The task is to find the share of As replaced by P at which AlAsO4 (I-4) has a mean nearest-neighbour distance of 1.72 Å, to within 0.01 Å. I use MACE-MPA-0+D3(BJ) in MACE for the runs. Runs are possible at 0, 25, 50, 75 and 100 %, and at no settings outside this list.

The first run, at 75 %, gives 1.61 Å.

The value is below the target. With a single run I cannot tell which direction raises it, so I try 100 % next and get 1.57 Å.

A straight line through the last two runs reaches the target at about 6 %. The nearest available setting is 0 %, which gives 1.72 Å.

The search is complete after three runs, as the result falls within the tolerance.